## Which of the crystals of space group Pm has the wanted band gap

Goal: find among 10 crystals of space group Pm one with a band gap of 0.669 eV within 0.100 eV. Candidates are calculated one after another using GLLB-SC in GPAW. The crystal structures were relaxed beforehand with PBE. Already available for all candidates: the mean atomic mass.

```json
[
  {"candidate": "ZrSi2N4", "mean atomic mass (u)": 29.1},
  {"candidate": "SiGeSnN4", "mean atomic mass (u)": 39.4},
  {"candidate": "ScGa2BAs4", "mean atomic mass (u)": 61.9},
  {"candidate": "ScGa2BN4", "mean atomic mass (u)": 31.4},
  {"candidate": "AlGa3In4As2P6", "mean atomic mass (u)": 64.4},
  {"candidate": "ScGa2BP4", "mean atomic mass (u)": 39.9},
  {"candidate": "Zn2Hg2SeS3", "mean atomic mass (u)": 88.4},
  {"candidate": "Si3Ge", "mean atomic mass (u)": 39.2},
  {"candidate": "Ta3VO10", "mean atomic mass (u)": 53.8},
  {"candidate": "Si3Ge2SnN8", "mean atomic mass (u)": 32.9}
]
```

Earlier results for crystals of space group Pm show a trend. Those with a higher mean atomic mass mostly have a smaller band gap. This guides the choice of the next candidate. The first candidate is ScGa2BN4. Its band gap comes out as 3.572 eV. That is too high. Next comes a crystal with a higher mean atomic mass: AlGa3In4As2P6, at 64.4 u. It gives 0.702 eV. This crystal fits. The search is complete after two runs.